Search for a target Fermi velocity among crystals that contain nickel

Which of 10 crystals that contain nickel has a Fermi velocity of 3.08 ×10⁵ m/s, to within 0.20 ×10⁵ m/s? The Fermi velocity is obtained candidate by candidate from PBE calculations in VASP 6.6.1. Values of volume per atom for the candidates, obtained in earlier calculations, are collected in the table below.

```
candidate         volume per atom (Å³)
CoNi2Ru (Cmmm)                  11.791
CoNiPtRu (Pmmm)                 12.977
CoNiPt2 (Cmmm)                  13.453
MnGaNiAg (P4mm)                 14.127
FeNi2Pt (C2/m)                  12.546
NiSb (rock salt)                18.236
NiCu2Ir (Pmm2)                  12.489
CoNiMo (I4mm)                   12.394
NbCo2Ni (P4/mmm)                12.598
NiAg2Hg (C2/m)                  16.988
```

Earlier results for crystals that contain nickel show that those with a larger volume per atom mostly have a higher Fermi velocity. This trend guides the choice of candidates. The search begins with NbCo2Ni, whose Fermi velocity comes out as 2.47 ×10⁵ m/s. Since the result is too low, CoNiPt2 is chosen next for its larger volume per atom (13.453 Å³). Its calculation yields 2.96 ×10⁵ m/s. This crystal is therefore the one sought, and the search ends.